To find the pressure at which ZnCdO2 (P4/mmm) has a density of 8.0 g/cm³ (within 0.1 g/cm³), I did a series of PBEsol runs with Quantum ESPRESSO. The set-up only allows runs at 0, 3, 6 and 12 GPa, so I can't check any intermediate values.

I started at 3 GPa, which gave 7.7 g/cm³.

So far the value had come out too low. As pressure raises the density, the sensible next step was 6 GPa, and that run gave 7.8 g/cm³.

Fitting a straight line to the last two runs points to about 12.0 GPa. The run at 12 GPa, as close to that as the settings allow, gave 8.0 g/cm³.

That falls within the tolerance, so no further runs were needed.